Sought: the biaxial strain in the (0001) plane that gives Si2GeSn (P3m1) a density of 4.18 g/cm³ ± 0.02 g/cm³. Method: PET-OMAD-S. Program: UPET. Calculations are available only at -3, -1.5, 0, +1.5 and +3 %.

At +3 %, the calculation yields 4.10 g/cm³. It is known that stretching a crystal usually lowers its density. As the value so far is too low, the search continued with 0 %. The result was 4.28 g/cm³. A straight line through the last two runs reaches the target at about +1.7 %. The nearest available setting is +1.5 %, which gives 4.19 g/cm³. This meets the target within the tolerance. No further runs were made.